We want the density of states near the Fermi level of LaSe (rock salt) to come to 0.445 states/eV per atom, within 0.005 states/eV per atom, by changing the share of La replaced by Y. Calculations with PBEsol in VASP show when it does. Keep in mind that runs can be done at 0, 25, 50, 75 and 100 % and nowhere in between.

At 25 %, the first result is 0.536 states/eV per atom.

The value is too high. With only one run we cannot yet tell which direction lowers it, so a second run follows at 50 %: 0.520 states/eV per atom.

The result moved toward the target but did not reach it. Going further, to 75 %, gives 0.496 states/eV per atom.

We need to go further in the same direction. At 100 %, the result is 0.445 states/eV per atom.

That is close enough to the target of 0.445 states/eV per atom, and we are done after four runs.